### The pressure required for a prescribed lattice parameter a in K2GaBO4 (F-43m)

The aim is to find the pressure at which the lattice parameter a of K2GaBO4 (F-43m) equals 7.5579 Å to within 0.0070 Å. I use PBEsol calculations carried out with the unnamed plane-wave code. Only the settings 0, 2.5, 5 and 7.5 GPa could be computed, so the answer has to be chosen from among them.

I begin at 5 GPa, where I find 7.4585 Å.

At this point my result was too low. It is known that pressure usually shortens the lattice parameters, so the next setting I chose was 0 GPa, and it yielded 7.5571 Å.

This is close enough to 7.5579 Å to meet the tolerance, and I stopped there.